## Finding the share of As replaced by P that gives SrZn2SbAs (P3m1) a target volume per atom

You vary the share of As replaced by P for SrZn2SbAs (P3m1) until its volume per atom comes to 23.5 Å³ within 0.1 Å³. The calculations run in VASP 6.6.1 with PBEsol. You can run the calculation only at 0, 33.3, 66.7 and 100 %.

The search begins at 100 %, which gives 23.1 Å³. Since the first run sits at an end of the available range and falls short of the target, the search continues on the one side that is left. The next run uses 66.7 % and gives 23.5 Å³. The value is within the tolerance, and the search ends after two runs.